### A target density of states near the Fermi level among crystals that contain nickel

Which of 10 crystals that contain nickel has a density of states near the Fermi level of 0.163 states/eV per atom, within 0.010 states/eV per atom? We calculate the density of states near the Fermi level candidate by candidate with PBE in CP2K. For each candidate, the mean nearest-neighbour distance is known from earlier calculations. The table lists these values.

| candidate | mean nearest-neighbour distance (Å) |
|---|---|
| CoNi2PtSi2Ge2 (Pm) | 2.3397 |
| FeNiB2 (Amm2) | 1.9613 |
| CaNiBN (P4/nmm) | 1.8460 |
| Ni3Pd (Cu3Au type) | 2.5878 |
| NiPd2IrGe4 (Pm) | 2.4691 |
| Ga2Ni3Sn2 (Cm) | 2.5216 |
| LuNiC2 (Amm2) | 1.8161 |
| AlCdNi6C2 (P4/mmm) | 2.0577 |
| ZrNiSi2 (P4/mmm) | 2.7245 |
| LiNiSe2S2 (P2/m) | 2.3023 |

Earlier results for crystals that contain nickel show that those with a larger mean nearest-neighbour distance mostly have a higher density of states near the Fermi level. This guides the choice of the next candidate.

1. The search opens with Ni3Pd. Its density of states near the Fermi level is 1.618 states/eV per atom.
2. This is too high, so we take a crystal with a smaller mean nearest-neighbour distance next: CaNiBN, whose mean nearest-neighbour distance is 1.8460 Å. It gives 0.157 states/eV per atom.

This crystal is the one the search looks for, and the search ends after two runs.